We want to find the pressure at which Y2InCu3O6 (C2/m) has a maximum zone-centre phonon frequency without LO shift of 698 cm⁻¹, within 3 cm⁻¹. To find it, we use calculations with r2SCAN, carried out in the unnamed code. Calculations are available only at the following settings: 0, 4, 8 and 12 GPa.

Our starting point is 0 GPa, which gives 673 cm⁻¹.

Since the first run already sat at one end of the range of settings and its value was too low, the remaining candidates all lie on one side of it. Of these, 4 GPa comes next, and it gives 697 cm⁻¹. The search therefore ends after two runs, since the result is within the tolerance.